Tuning the minimum direct gap of ZnO (zinc blende) by varying the biaxial strain in the (001) plane

A value of the biaxial strain in the (001) plane is looked for at which the minimum direct gap of ZnO (zinc blende) lies within 0.01 eV of 2.39 eV. The calculations are done in VASP with HSE06. Before these calculations, the crystal structures had been relaxed with PBEsol. Runs are restricted to a fixed set of settings, namely 0, +0.75, +1.5 and +2.25 %.

A value of 2.35 eV is found in the first run, which is made at +0.75 %. Here the result lies too low. To find out which way to go, a second run is needed, and it is made at +1.5 %. A value of 2.32 eV is obtained. From the last two runs, a straight line gives about -0.25 % for the target. The closest available setting, 0 %, is chosen, and 2.39 eV is found. The difference from the target, 2.39 eV, is now within the tolerance, so the search can be ended.